## Search over biaxial strain in the (001) plane for a set maximum zone-centre phonon frequency without LO shift in WP2 (Cmc2_1)

This entry looks for the biaxial strain in the (001) plane at which WP2 (Cmc2_1) has a maximum zone-centre phonon frequency without LO shift of 555.6 cm⁻¹, within 1.0 cm⁻¹. The runs use r2SCAN in the unnamed code. Calculations can be run at -2, -1, 0, +1 and +2 % and at no other settings.

The first run, at 0 %, gives 545.1 cm⁻¹. The result is too low. With only one point, the direction is unknown. A second run at +1 % gives 538.8 cm⁻¹. The next setting comes from a straight line through the last two runs, which gives about -1.7 %. The nearest available choice is -2 %. The run there gives 555.9 cm⁻¹. This is within the tolerance of the target. The search ends.